The lattice parameter a of Ge3Sn (R3m) is to reach 4.224 Å, within 0.003 Å, by a suitable choice of share of Ge replaced by P. Calculations with GFN1-xTB in tblite 0.8.0 find it. The available settings are limited to 0, 4.76, 8.33 and 16.67 %.

Start at 16.67 %: the result is 4.268 Å.

Since the first run sat at the end of the range and came out too high, the search can move in one direction only. Step: 4.76 %, giving 4.225 Å. This matches 4.224 Å within the tolerance, which ends the search.